Question: which biaxial strain in the (010) plane gives Mg7ZnO8 (P2/m) a maximum zone-centre phonon frequency without LO shift of 678.91 cm⁻¹, within 3.00 cm⁻¹? It is answered by runs with PBE in VASP 6.6.1. Only the following settings are available: -3, -1.5, 0, +1.5 and +3 %.

Run one is made at -1.5 % and gives 660.23 cm⁻¹. The result lies below the target. To find the direction, a second run is made at -3 %: 677.11 cm⁻¹. The search therefore ends here, after two runs, with a result close enough to 678.91 cm⁻¹.